**Target Young's modulus among crystals that contain antimony**

Which of 11 crystals that contain antimony has a Young's modulus of 85.51 GPa, within 5.00 GPa? The Young's modulus is calculated with PBEsol in VASP, one candidate at a time.

Values of mean nearest-neighbour distance for all candidates are available from previous calculations:

```
candidate,structure,mean nearest-neighbour distance (Å)
AlIn3Sb2P2,Amm2,2.56
Mg4AgPd3Sb4,P-43m,2.72
SnSbClO2,Cmcm,2.38
Al5SbAs4,I-4m2,2.49
GaIn3Sb2P2,Amm2,2.56
Cd2Si2SbAs3,C2,2.46
CaPb2Sb2,P-3m1,3.19
Al2InSb3,P3m1,2.69
Na2NbSbO6,R-3,2.05
Nb4Fe4SbAs3,P-43m,2.46
GaSb3P4,Cm,2.55
```

As a guide, earlier data on crystals that contain antimony show that the Young's modulus is mostly lower for those whose mean nearest-neighbour distance is larger.

The calculation for CaPb2Sb2, chosen first, gives a Young's modulus of 15.30 GPa. With the result too low, the search turns to a smaller mean nearest-neighbour distance. Mg4AgPd3Sb4, with 2.72 Å, gives 84.15 GPa. This crystal therefore meets the criterion, and the search stops after two runs.